The question for GeSb2Te4 (single layer) is at which biaxial strain in its plane its film height reaches 10.98 Å, within 0.02 Å. We answer it with PBE calculations in GPAW. The available settings are 0, +0.75, +1.5 and +3 %, and any answer must come from this list.

The search begins at 0 %, with a result of 11.14 Å. The first run already used the setting at the end of the range, and its value came out too high. Only settings on one side remain, so the next run used +1.5 %, which gave 10.99 Å. This result is inside the tolerance, so the search is complete.